Among 16 crystals that contain selenium, we look for one with a band gap of 0.32 eV, within 0.07 eV. The band gap is calculated for one candidate at a time with PBE in GPAW 26.7.0. Before these calculations, each structure was relaxed with another method, PBEsol.

The mean atomic mass needs no new calculation, since it is known for every candidate. Here it is.

| candidate | structure | mean atomic mass (u) |
|---|---|---|
| Na2SeO3 | P321 | 28.8 |
| Cd3SeS2 | P3m1 | 80.1 |
| Zn2Al3InSe8 | C2 | 68.4 |
| Ni3PtTe3Se | P3m1 | 104.1 |
| GaInTeSe | Ima2 | 97.8 |
| Al2GaAu3Se6 | Cm | 99.0 |
| Mg2Zn3CdSe6 | P3m1 | 69.2 |
| ZrHfSe4 | Pc | 97.6 |
| Sn4Pb6Te6Se3S | C2 | 137.6 |
| Cs3Bi7Se12 | Cm | 127.7 |
| SnSe | rock salt | 98.8 |
| CaSe3C | R-3c | 57.8 |
| ZnCdSe2 | R-3m | 83.9 |
| CdHg2PbSe4 | P3m1 | 129.6 |
| MgZnSe2 | P3m1 | 61.9 |
| Bi4SeS5 | P2_1/m | 107.5 |

Earlier results for crystals that contain selenium show that those with a higher mean atomic mass mostly have a smaller band gap. This trend guides the choice among the candidates. The calculation for Sn4Pb6Te6Se3S, the first candidate, gives 0.00 eV. To bring the value up toward the target, we take CdHg2PbSe4, with a lower mean atomic mass of 129.6 u. Its result is 0.36 eV. That result lies within the tolerance, which makes this crystal the one being sought. The search ends after two runs.